The target was a volume per atom of 28.25 Å³, within 0.05 Å³, for GaSb (zinc blende), to be reached by choosing the pressure. The calculations were done with PBEsol in VASP 6.6.1. Only 0, 0.5, 1 and 2 GPa were available as settings for the runs.

The starting point was 1 GPa, where the value came out as 28.00 Å³. The last value was too low. The next setting, 0.5 GPa, was taken from the side indicated by the fact that pressure lowers the volume per atom, and the run gave 28.25 Å³. That value was close enough to 28.25 Å³, and the search stopped there, having taken two runs.